# Choice of biaxial strain in the (0001) plane for a target band gap in Mo2TeSe3 (P3m1)

For Mo2TeSe3 (P3m1) I look for the biaxial strain in the (0001) plane that brings the band gap to 0.944 eV within 0.020 eV. The runs are GLLB-SC calculations done in GPAW 26.7.0. Before these calculations I relaxed the crystal structures with a different method, PBE+D3(BJ). For this question I am restricted to runs at -2.4, -1.2, 0, +1.2 and +2.4 %.

The run at -2.4 % comes first and gives 1.005 eV. I began at an extreme setting, and the value came out too high. That leaves the settings on a single side, and of these I take 0 % next. The result is 0.938 eV. This meets the target of 0.944 eV within the tolerance, so no further run is needed. Interpolation between the runs puts exactly 0.944 eV at about -0.21 %.